### Identifying a crystal with a chosen formation energy among crystals that contain cadmium

This search targets a formation energy of -0.4423 eV/atom, within 0.0700 eV/atom, among 10 crystals that contain cadmium. Each candidate is calculated separately with MACE-MPA-0 in MACE 0.3.16.

Below, each candidate is given with its mean nearest-neighbour distance from prior calculations.

```
candidate,structure,mean nearest-neighbour distance (Å)
HfCd2SiO6,Cm,1.9660
In2Cd3SiO8,Cm,2.0175
CdZnS2,P-6m2,2.4747
BaMgCd2O4,P4/mmm,2.3028
Cs2Cd2I5Br,I4/mmm,3.2068
Mg4ZnCdO6,P1,2.0021
Y4CdAgHg2,R-3m,3.1730
Al5Cd,P2/m,2.8549
Mg3Cd3Se5S,P31m,2.5920
Cd2SeO,P-4m2,2.4102
```

Prior data on crystals that contain cadmium link a larger mean nearest-neighbour distance with a higher formation energy in most cases. This relation directs the search.

First, Mg4ZnCdO6 is calculated, yielding -2.2865 eV/atom. This is too low, so a crystal with a larger mean nearest-neighbour distance follows: Y4CdAgHg2, with 3.1730 Å. It gives -0.4350 eV/atom. The search concludes with this crystal, which matches the target.